# A prescribed minimum direct gap for Ba2ZrPbO6 (I4/m) and the biaxial strain in the (001) plane required to reach it

For Ba2ZrPbO6 (I4/m), the biaxial strain in the (001) plane is sought at which the minimum direct gap amounts to 2.19 eV, with a tolerance of 0.01 eV. Calculations with PBEsol in GPAW serve to find it. The settings open to calculation are restricted to -0.8, 0, +0.8 and +1.6 %.

The starting point is 0 %, for which 2.32 eV is found.

The result lies above the target, and one run does not indicate the direction of change. A second run is therefore made at +1.6 %, giving 2.19 eV.

Since this falls within the tolerance, the search is complete, two runs having been made.